Among 11 crystals of space group Pmmm that contain silicon, one with a maximum zone-centre phonon frequency without LO shift of 417 cm⁻¹ within 2 cm⁻¹ is sought. PBEsol calculations in the unnamed plane-wave code, one candidate at a time. Earlier calculations give the volume per atom of each candidate:

```
candidate,volume per atom (Å³)
TiTaSi2,14.810
Co2NiRuSi8,13.150
Hf2TiNbSi4,15.907
TiIrSi2,13.482
Hf2TaNbSi4,16.172
SiGe3O8,9.027
ZrTi3Si4,14.964
Co2PtRuSi8,13.833
TiPdSi2,13.833
Ti2SiGe,14.852
HfTiSi2,15.554
```

Previous results for crystals of space group Pmmm that contain silicon mostly pair a larger volume per atom with a lower maximum zone-centre phonon frequency without LO shift, and candidates are chosen accordingly. Candidate 1 is TiPdSi2, with a maximum zone-centre phonon frequency without LO shift of 358 cm⁻¹. Below the target, so a smaller volume per atom is tried next. Co2NiRuSi8, at 13.150 Å³, gives 416 cm⁻¹. Close enough to 417 cm⁻¹, so this is the crystal sought.